The question is which pressure brings the volume per atom of C (graphite) to 9.00 Å³, within 0.07 Å³. Calculations with PBE+D3(BJ) in the unnamed code answer it. The available settings are -1, 0, 0.3, 0.7, 1.5, 3, 5, 7.5 and 10 GPa. No others can be run.

Run one is at 0 GPa. It gives 8.85 Å³. The value so far is too low. It is known that pressure lowers the volume per atom. This points to -1 GPa. The run there gave 9.22 Å³. Settings -1 GPa and 0 GPa are neighbours. Their results enclose 9.00 Å³. Neither is within the tolerance. The nearest result belongs to 0 GPa: 8.85 Å³. A linear estimate gives about -0.41 GPa.